Finding the strain along [100] under uniaxial stress that gives GeSnTeSe (Pmn2_1) a chosen volume per atom

My aim was to find the strain along [100] under uniaxial stress for which the volume per atom of GeSnTeSe (Pmn2_1) comes to 28.07 Å³ with an accuracy of 0.01 Å³. I did this with rev-vdW-DF2 in VASP 6.6.1. The settings available to me were -0.75, 0, +0.75 and +1.5 %, and no others.

The first calculation was at 0 %, and the result was 27.96 Å³. Because stretching a crystal usually gives it more volume, and my value was too low, I tried +0.75 % next and obtained 28.02 Å³. From a linear estimate based on the last two runs, the target should be at about +1.38 %. I ran the closest available setting, +1.5 %, and got 28.07 Å³. That is close enough to the target of 28.07 Å³, and the search ended after three runs.